## Screening crystals of space group R3m for a crystal with a given minimum direct gap

To find a crystal among 11 crystals of space group R3m whose minimum direct gap is 1.9 eV, within 0.1 eV, we run SCAN calculations in VASP 6.6.1 for one candidate at a time. The table below lists the mean nearest-neighbour distance of each candidate, taken from earlier calculations.

\begin{tabular}{lr}
\hline
candidate & mean nearest-neighbour distance (Å) \\
\hline
LuGaO3 & 2.06 \\
Ti4NiPt3Ge4 & 2.49 \\
Bi3AsSe3 & 2.51 \\
Cd2SeS & 2.56 \\
Zr4NiPt3Ge4 & 2.59 \\
Al5Sb2P3 & 2.42 \\
Ga2AsP & 2.38 \\
AlBN2 & 1.64 \\
Al3GaInP5 & 2.38 \\
B5As4P & 2.03 \\
Hf4NiPt3Ge4 & 2.57 \\
\hline
\end{tabular}

The choice is guided by a trend seen in earlier results for crystals of space group R3m: a larger mean nearest-neighbour distance mostly comes with a smaller minimum direct gap. The search opens with Hf4NiPt3Ge4, whose minimum direct gap is 1.5 eV. Being below the target, this points to a smaller mean nearest-neighbour distance, so we try Ti4NiPt3Ge4 at 2.49 Å. It yields 1.4 eV. Against expectation, Ti4NiPt3Ge4 moved away from the target, a reminder that the mean nearest-neighbour distance is only a rough guide. Being below the target, this points to a smaller mean nearest-neighbour distance, so we try Ga2AsP at 2.38 Å. It yields 1.3 eV. Here the rule of thumb fails: Ga2AsP lies further from the target, which shows that the mean nearest-neighbour distance is not the only factor. Being below the target, this points to a smaller mean nearest-neighbour distance, so we try LuGaO3 at 2.06 Å. It yields 1.9 eV. This is the crystal that was sought, so the search ends here.